A surface energy of 0.418 J/m², within 0.020 J/m², is sought among 11 films that contain indium. The surface energy of each candidate is obtained separately from a PBEsol calculation in GPAW.

Values of the mean nearest-neighbour distance from earlier calculations are available for all candidates and are shown below.

```
candidate           crystal structure    film  mean nearest-neighbour distance (Å)
InBi(001)                      P4/nmm  14.6 Å                                3.067
InCuAgSn(11-20)                  P3m1   8.5 Å                                2.624
SrIn3(0001)                  P6_3/mmc   7.5 Å                                3.180
AlIn4As3P2(100)                    C2  14.0 Å                                2.512
AlIn2P2N(11-20)                  P3m1   3.8 Å                                2.184
GaInTe2(11-20)                   R-3m   6.3 Å                                2.809
InAuSb2(11-20)                   P3m1   6.4 Å                                2.684
NaInPtPb(110)                   F-43m   4.9 Å                                2.819
AlGa3In2As6(10-10)               P31m  18.4 Å                                2.478
Al2In3As2P3(010)                   Cm   6.1 Å                                2.430
ScInN2(11-20)                    P3m1   7.1 Å                                2.053
```

Among films that contain indium, a larger mean nearest-neighbour distance has generally gone together with a lower surface energy in earlier results, which helps to decide which candidate to try. First to be calculated is AlIn2P2N(11-20), which comes out at 0.608 J/m². Since the result lies above the target, the next candidate should have a larger mean nearest-neighbour distance. The crystal Al2In3As2P3(010), with 2.430 Å, gives 0.766 J/m². With Al2In3As2P3(010) the value went the wrong way, despite what the mean nearest-neighbour distance suggested, so more than the mean nearest-neighbour distance is at work here. Further candidates follow. Since the result lies above the target, the next candidate should have a larger mean nearest-neighbour distance. The crystal GaInTe2(11-20), with 2.809 Å, gives 0.418 J/m². This result lies within the tolerance, and the crystal is the one sought.